Which biaxial strain in the (110) plane gives the strain normal to the plane we want for AlP (zinc blende)

Goal: find the biaxial strain in the (110) plane that brings the strain normal to the plane of AlP (zinc blende) to -1.09 %, give or take 0.10 %. Method: PBE+D3(BJ), code: Quantum ESPRESSO 7.5. Runs are possible only at -2.4, -1.2, +1.2 and +2.4 %.

We start at +1.2 % and get -0.73 %. Our last value was too high, and since a crystal that is stretched in a plane usually gets thinner across it, we know where to look next. The run at +2.4 % gives -1.39 %. Between the neighbouring settings +1.2 % and +2.4 % the result passes through -1.09 %, but neither run lands within the tolerance. The nearest is +2.4 % with -1.39 %. A straight line between the two results puts the crossing at about +1.9 %. No setting is found.